Finding the biaxial strain in the (001) plane that gives YSc2InN4 (I-4m2) the wanted strain normal to the plane

The task here is to find the biaxial strain in the (001) plane at which YSc2InN4 (I-4m2) has a strain normal to the plane of 0.662 %, allowing 0.100 % either way. The calculations use PBE in VASP. For this question, I am limited to -2, -1, +1 and +2 %.

My first run is at +1 %. The result is -0.688 %.

My result is too low at this point. Since a crystal that is stretched in a plane usually gets thinner across it, the next setting should be -2 %. It gives 1.487 %.

The linear estimate from the last two runs puts the target at about -0.9 %. The nearest setting I can use is -1 %, and there I get 0.721 %.

With this I have reached 0.662 % within the tolerance, after three runs in all.